**Zr4WC5 (R-3m): adjusting biaxial strain in the (0001) plane to reach a given volume per atom**

I ask at which biaxial strain in the (0001) plane the volume per atom of Zr4WC5 (R-3m) reaches 12.05 Å³, within 0.03 Å³, and answer it with vdW-DF-C09 calculations in SIESTA 5.4.2. The available settings are limited to -1, 0, +1 and +2 %. No other settings can be run.

The first run, at 0 %, gives 12.23 Å³.

Because stretching a crystal usually gives it more volume, a value that is too high tells me which side to search. I choose -1 % and obtain 12.07 Å³. The result falls inside the tolerance, and I stop the search at this point.